At which pressure does the minimum direct gap of Li2MgSi2O6 (R-3) reach 6.7 eV, within 0.1 eV? This is answered with PBE calculations in VASP. The available settings are limited to 0, 3, 6, 9 and 12 GPa.

Run 1 at 0 GPa yields 3.8 eV. The first run used the setting at one end of the range, and its value came out too low. That leaves only the settings on one side, so 3 GPa is tried next. It gives 4.0 eV.

The value moved toward the target without reaching it, so the next run goes further, to 6 GPa. It gives 6.5 eV. Right direction, too short a step. The next run, at 9 GPa, gives 6.7 eV. This is within tolerance. The search ends.